Sought is the pressure at which PdTe (NiAs type) has a mean nearest-neighbour distance of 2.776 Å (within 0.002 Å). Calculations with PBEsol in the unnamed plane-wave code are used for this. No settings other than 0, 1, 2 and 3 GPa are accessible for the runs.

The first run is made at 0 GPa, and 2.781 Å is obtained. It is known that pressure usually brings the atoms closer together. With the current value too high, the search was therefore moved to 2 GPa, which gave 2.766 Å. The last two runs are joined by a straight line, which meets the target at about 0.7 GPa. The nearest setting, 1 GPa, gives 2.773 Å. Between the neighbouring settings 0 GPa and 1 GPa the target of 2.776 Å is crossed, yet neither result falls within the tolerance. The best result, 2.773 Å, was obtained at 1 GPa. If a straight line is drawn between the two results, 2.776 Å is reached at about 0.6 GPa.

The runs described in this section are listed below in chronological order.

| pressure (GPa) | mean nearest-neighbour distance (Å) |
|---|---|
| 0 | 2.781 |
| 2 | 2.766 |
| 1 | 2.773 |